At what strain along [0001] under uniaxial stress does the transverse strain of AlGa3P4 (P3m1) come to 0.39 %, to within 0.04 %? I looked for it with rSCAN, run in GPAW 26.7.0. Any run would have to use one of -2, -1, +1 and +2 %.

I started at +2 %. That gives -0.34 %. The current value is too low. The relevant fact here is that a crystal that is stretched in one direction usually shrinks across it. Following it, the next setting is -1 %. That run gives 0.18 %. The linear estimate from the last two runs is about -2.2 %. I used -2 %, the closest setting, and got 0.37 %. This is close enough to 0.39 %. The search ends after three runs.